Calculations with PET-OMat-S, carried out in UPET, are used to find the biaxial strain in the (001) plane that brings the density of Ta2W2Mo (I4mm) to 15.95 g/cm³, within 0.03 g/cm³. Runs exist for 0, +1, +2 and +3 % only.

A first calculation at +1 % returns 16.14 g/cm³.
It is known that stretching a crystal usually lowers its density. With the current value too high, the next run uses +3 % and yields 15.78 g/cm³.
A straight line through the last two runs reaches the target at about +2.1 %. The nearest available setting is +2 %, which gives 15.96 g/cm³.
With that, the result lies within the tolerance, and the search stops after three runs.